Biaxial strain in the (0001) plane as a means to set the in-plane stress of MoSe2 (P6_3/mmc)

At which biaxial strain in the (0001) plane does the in-plane stress of MoSe2 (P6_3/mmc) come to 5.74 GPa, within 0.70 GPa? This is answered with PBE+D3(BJ) in GPAW. The available runs are limited to -3, -1.5, +1.5 and +3 %.

The search starts at +1.5 %. This gives 3.14 GPa.
The next run uses +3 % and gives 5.96 GPa. This choice follows from the last result, which was too low, and from the fact that more stretching needs more tensile stress.
That is within the tolerance, so no further run is needed.
Interpolation between the runs puts the exact value of 5.74 GPa at about +2.88 %.